The task is to find, among 8 crystals of 5 elements, one with a band gap of 0.802 eV within 0.080 eV. The band gap is calculated with PBEsol in GPAW, candidate by candidate. Relaxation of the structures was done earlier, with PBE.

For guidance, the table gives the mean atomic mass of every candidate, already known.

```
candidate       structure  mean atomic mass (u)
BaSrTaInO6         I4/mmm                  61.7
K3NbAg6P2S12         I222                  54.3
Zn3Al2GaIn3O12         Cm                  40.8
Al2GaInAs2P2         P3m1                  56.3
NaLiTaNbO6             C2                  40.0
CaTiSnPbO6            I-4                  51.0
Al2In2BiSbP2           Pm                  84.5
Al2Ga4Sb2AsP3          Cm                  62.0
```

Earlier results for crystals of 5 elements show that those with a higher mean atomic mass mostly have a smaller band gap. This guides the choice. CaTiSnPbO6 comes first and gives 2.438 eV. This is too high, so next is a crystal with a higher mean atomic mass: BaSrTaInO6, with 61.7 u. It gives 0.779 eV. That matches the target of 0.802 eV, so this crystal is the one sought. The search ends after two runs.